Calculations with r2SCAN in VASP were run one candidate at a time to find which of 10 crystals that contain cadmium had a maximum zone-centre phonon frequency without LO shift of 2355.88 cm⁻¹, within 30.00 cm⁻¹. Before the search began, we collected the mean nearest-neighbour distance of each candidate from earlier calculations, as shown in the table.

```
candidate           mean nearest-neighbour distance (Å)
Mg2CdO3 (I4/mmm)                                 2.1024
Cd3HgSe2S2 (P3m1)                                2.5915
MgAl4CdO8 (F-43m)                                1.9384
AlCdSbSe (R3m)                                   2.5549
Cd2SeS (R3m)                                     2.5751
CdN2 (P6/mmm)                                    1.6931
Cd3HgO4 (Pm-3m)                                  2.3830
Mg2CdBi2 (P-3m1)                                 2.9811
CdAg2SnTe4 (I-42m)                               2.7905
MgCdO2 (Pmmn)                                    2.1432
```

For crystals that contain cadmium, earlier results had shown that the mean nearest-neighbour distance and the maximum zone-centre phonon frequency without LO shift mostly moved in opposite directions, with a larger mean nearest-neighbour distance giving a lower maximum zone-centre phonon frequency without LO shift. We relied on this when choosing.

The calculation for the first candidate, MgAl4CdO8, gave 844.11 cm⁻¹. Because the last result was too low, CdN2, with a smaller mean nearest-neighbour distance of 1.6931 Å, was calculated next and gave 2375.39 cm⁻¹. With this result close enough to 2355.88 cm⁻¹, the search among the crystals was complete.